Locating a crystal with a specified change in volume per atom among sulfur-doped crystals that contain phosphorus

Target: a change in volume per atom of 0.36 %, within 0.04 %, among 10 sulfur-doped crystals that contain phosphorus. Candidates are calculated sequentially with GFN1-xTB in tblite 0.8.0. Each candidate's distance to the site's neighbours has already been calculated. The values are summarised in the table below.

```
candidate,crystal structure,defect,mean distance to neighbours (Å)
Al2Ga3As2P3,Cm,"S-doped, cell of 30 atoms",2.4333
Ga4As3P,P-43m,"S-doped, cell of 32 atoms",2.5253
Al2GaIn2P5,R3m,"S-doped, cell of 30 atoms",2.5006
AlGaInP3,P3m1,"S-doped, cell of 24 atoms",2.5733
Ga5InAs5P,P3m1,"S-doped, cell of 36 atoms",2.4812
In4AsP3,Amm2,"S-doped, cell of 32 atoms",2.6090
Ga3InP4,R3m,"S-doped, cell of 32 atoms",2.5075
AlInP2,P3m1,"S-doped, cell of 36 atoms",2.5659
Al2Ga3P5,R3m,"S-doped, cell of 30 atoms",2.4483
AlP,Imm2,"S-doped, −1% biaxial strain in the (110) plane, cell of 32 atoms",2.4194
```

In earlier results for sulfur-doped crystals that contain phosphorus, crystals whose distance to the site's neighbours is larger mostly have a change in volume per atom that is smaller. This trend steers the search. The calculation for S-doped Al2Ga3As2P3, the first candidate, yields a change in volume per atom of 1.37 %. The result lies above the target. We therefore move to a larger distance to the site's neighbours and try S-doped AlGaInP3 (2.5733 Å), which gives 1.15 %. Since the value is too high, S-doped In4AsP3 is tried next because of its larger distance to the site's neighbours of 2.6090 Å. Its result is 0.36 %. As this falls within the tolerance, the search ends with this crystal after three runs.